# Minimum direct gap of InAlN2 (R-3m) as a function of biaxial strain in the (0001) plane

We look for the biaxial strain in the (0001) plane at which InAlN2 (R-3m) has a minimum direct gap of 1.88 eV. A deviation of up to 0.02 eV is accepted. Each run is a PBE calculation with CP2K. The list of possible settings is fixed: -1, 0, +1 and +2 %. Runs at other settings are not possible.

The search begins at 0 %, with a result of 1.96 eV. We are above the target. With one point the direction is unclear, so the next run is at -1 %. It yields 2.02 eV. A straight line through the last two runs reaches the target at about +1.3 %. The nearest available setting is +1 %, which gives 1.88 eV. We have our setting. +1 % yields 1.88 eV, within range of 1.88 eV, after three runs.

Here is the full list of runs. The order is the order in which they were made.

\begin{tabular}{lr}
\hline
strain (\%) & minimum direct gap (eV) \\
\hline
0 & 1.96 \\
-1 & 2.02 \\
1 & 1.88 \\
\hline
\end{tabular}